The task is to find which of 10 point defects in crystals that contain sulfur has a change in volume per atom of 0.28 %, within 0.07 %. The change in volume per atom is calculated for one candidate at a time with rVV10 in the unnamed code. The candidates and their distance to the site's neighbours, known from earlier calculations, are as follows.

| candidate | crystal structure | defect | mean distance to neighbours (Å) |
|---|---|---|---|
| WMo3S8 | P-6m2 | Bi-doped, cell of 36 atoms | 2.95 |
| TaWMo2S8 | Pmm2 | I-doped, cell of 24 atoms | 2.80 |
| Ga3Se2S | P3m1 | Bi-doped, cell of 36 atoms | 2.71 |
| WMoS4 | Cm | Se-doped, cell of 36 atoms | 2.57 |
| As2S3 | C2/m | C-doped, cell of 30 atoms | 2.45 |
| HfS3 | P2_1/m | Te-doped, cell of 32 atoms | 2.88 |
| GeS | Pnma | I-doped, cell of 32 atoms | 3.01 |
| TiS2 | CdI2 type | Se-doped, cell of 27 atoms | 2.59 |
| TaWSe3S | P3m1 | Sb-doped, cell of 24 atoms | 2.71 |
| TiSnSeS3 | P3m1 | In-doped, cell of 36 atoms | 2.76 |

Among point defects in crystals that contain sulfur, a larger distance to the site's neighbours has in earlier results mostly gone with a larger change in volume per atom, and the choice is made accordingly.

The first calculation, for Se-doped WMoS4, gives 0.72 %. As the result lies above the target, C-doped As2S3 is chosen next for its smaller distance to the site's neighbours of 2.45 Å. It yields 0.30 %. With this result the target of 0.28 % is met within the tolerance, and the search among the crystals ends here.